### Determination of the biaxial strain in the (001) plane required for a target density in MgCd3S4 (Cmmm)

The aim was to identify the biaxial strain in the (001) plane at which MgCd3S4 (Cmmm) has a density of 5.39 g/cm³, within 0.01 g/cm³. To this end, PBEsol calculations were carried out with GPAW. Only the settings -3.6, -2.4, -1.2 and 0 % could be sampled in the calculations.

The first calculation, performed at 0 %, yielded 5.32 g/cm³. The value obtained so far was too low. Since stretching a crystal usually lowers its density, the search moved to -2.4 %, which gave 5.47 g/cm³. From a straight line through the two most recent points, the target is expected at about -1.1 %. The run at -1.2 %, the nearest available setting, yielded 5.39 g/cm³. With this value, the target is reproduced within the tolerance, and the search was terminated.